**Which of the crystals that contain aluminium has the wanted density**

Among 13 crystals that contain aluminium, we look for one with a density within 0.3 g/cm³ of 2.1 g/cm³. Calculations with MACE-MPA-0 in MACE are run for one candidate at a time.

The following table gives the known mean atomic mass for each candidate.

```
candidate     structure  mean atomic mass (u)
AlCoCu             Pmmm                 49.82
AlIn3Sb4          P-43m                107.31
KHf2AlO6           Amm2                 51.91
AlGa2As2N          Imm2                 55.05
Al2Tl2CoAu         R-3m                119.77
BaCaAl4Ga4         Cmmm                 56.42
Al2Ni7Ge2         P-6m2                 55.46
MgAl2       cubic Laves                 26.09
Al2GaP3          Cmc2_1                 36.10
HfAl             P4/mmm                102.74
K2NaAlAs2          Ibam                 46.34
Al2Ga2As3N           Cm                 54.02
MgAl               Pmma                 25.64
```

Among crystals that contain aluminium, a higher mean atomic mass mostly goes with a higher density, according to earlier results. We use this to choose the next candidate.

Our first choice is K2NaAlAs2, and its density is 2.8 g/cm³. This is too high, so the next candidate should have a lower mean atomic mass: Al2GaP3, with 36.10 u. It gives 2.9 g/cm³. The result for Al2GaP3 moved away from the target, against the rule of thumb, so the mean atomic mass is not all that counts. The search continues. Since the value is too high, we choose MgAl, whose mean atomic mass is lower, at 25.64 u. Its result is 2.2 g/cm³. Since this result lies within the tolerance, this crystal is the one sought.